Finding the share of Ge replaced by Sn that gives SiGe3O8 (C2/m) a wanted Young's modulus

We want to find the share of Ge replaced by Sn at which SiGe3O8 (C2/m) attains a Young's modulus of 370 GPa, to within 5 GPa. This is done with a series of calculations using PBEsol in the unnamed code. The settings available for the runs are limited to 0, 33.3, 66.7 and 100 %.

We begin at 100 %, where the calculation yields 271 GPa. With the first setting at the end of the range giving a value that is too low, there is only one direction left in which to look. The search therefore continues with 66.7 %, which yields 298 GPa. Since the value moved toward the target but fell short, we go on to 33.3 % and obtain 331 GPa. The previous step moved toward the target without reaching it. We therefore continue to 0 %, where the result is 370 GPa. That is within the tolerance around the target of 370 GPa, which brings the search to an end.